### Search for a target maximum gap near the Fermi level among point defects in crystals that contain magnesium

Among 9 point defects in crystals that contain magnesium, one with a maximum gap near the Fermi level of 1.076 eV within 0.030 eV is sought. Candidates are calculated one after another using PBE+D3 in SIESTA 5.4.2. Each candidate's change in volume per atom has been determined in earlier calculations. The values are as follows.

| candidate | crystal structure | defect | change in volume (%) |
|---|---|---|---|
| Mg2Zn3O5 | R3m | 6.67% N | 0.04 |
| MgZn4O5 | I-4m2 | 20% Cl | 17.53 |
| MgZn3O4 | I-42m | In-doped, cell of 32 atoms | 3.16 |
| MgZnO2 | Cm | 11.1% La, −2% biaxial strain in the (10-10) plane | 3.24 |
| Mg6ZnSnO8 | C2/m | 16.7% Al | 1.29 |
| MgZn5O6 | P3m1 | 5.56% N | 0.59 |
| MgSiN2 | R-3m | In-doped, cell of 28 atoms | 5.16 |
| Mg2Hg2SeS3 | P3m1 | 25% Al | -1.53 |
| MgCdI2Br2 | Pmm2 | 25% Te | 2.21 |

Earlier calculations on point defects in crystals that contain magnesium indicate that change in volume per atom and maximum gap near the Fermi level mostly rise together: a larger change in volume per atom usually accompanies a larger maximum gap near the Fermi level. The candidates are chosen accordingly.

MgZnO2 with 11.1% La is taken first and gives 1.613 eV. A result above the target calls for a crystal with a smaller change in volume per atom. The next candidate, Mg2Zn3O5 with 6.67% N (0.04 %), gives 1.014 eV. A straight line through the last two results places the target at a change in volume per atom of about 0.37 %. Of the remaining candidates, MgZn5O6 with 5.56% N comes closest (0.59 %) and gives 1.097 eV. This crystal thus meets the target of 1.076 eV within the tolerance and ends the search after three runs.